Target: an effective electron mass of 0.55 mₑ ± 0.03 mₑ, sought among 14 crystals that contain boron. Each candidate is a separate LDA calculation in CP2K 2026.2. All structures were relaxed with rev-vdW-DF2 in an earlier step, and were not relaxed again for these calculations. Earlier calculations give the following values of band gap for the candidates:

| candidate | band gap (eV) |
|---|---|
| B2SbN3 (P-3m1) | 0.36 |
| AlBN2 (Pmmn) | 3.29 |
| GaB5P2N4 (Cm) | 0.78 |
| Al3B5P8 (Pmm2) | 0.64 |
| AlBN2 (Pmma) | 2.38 |
| AlBP2 (Pmm2) | 0.39 |
| AlGa2B3N6 (R3) | 2.12 |
| Y2GaBN4 (Pmm2) | 0.38 |
| AlBCO (P3m1) | 1.16 |
| In3B5N8 (Pmm2) | 0.38 |
| AlB5P2N4 (Cm) | 0.61 |
| Al3B5As8 (Pmm2) | 0.57 |
| InBN2 (Pmmn) | 0.59 |
| InB2N3 (Amm2) | 0.32 |

Among crystals that contain boron, a larger band gap has mostly gone with a larger effective electron mass in earlier results. The search used this as a guide. A first calculation for InBN2 returns 0.25 mₑ. The value is below the target, so AlBN2 (Pmma) is chosen for its larger band gap of 2.38 eV. Its result is 0.53 mₑ. As this is close enough to the target of 0.55 mₑ, no further crystals were examined.